Matching a set density within crystals that contain selenium

Using PBE in VASP, the density is calculated candidate by candidate until one of the 12 crystals that contain selenium comes within 0.10 g/cm³ of 6.75 g/cm³. Below, each candidate is shown with its mean atomic mass, which is available in advance.

```
candidate      structure  mean atomic mass (u)
V3GeTe5Se           Fmm2                    94
Zr4Se3S            Pm-3m                    79
Zn4Te2SeS           Pmm2                    78
Zn4Hg4Te4SeS3         Pm                   109
Sn4SeS3             C2/m                    81
Hg5Te3Se2             C2                   154
MgSnSeS           P4/mmm                    64
Sn3TeSeS              C2                    99
Na3CaYSe4          P-43m                    57
Ag2PSe              R-3m                    81
TaNbSe5               Cm                    96
Ta2Se5              Pmm2                   108
```

The choice of candidates follows a pattern seen in earlier results for crystals that contain selenium: a higher mean atomic mass mostly comes with a higher density.

A first calculation for MgSnSeS yields a density of 4.51 g/cm³. Too low. The search turns to Ta2Se5, whose mean atomic mass of 108 u is higher, and finds 6.75 g/cm³. This is the crystal that was looked for, so the search ends here.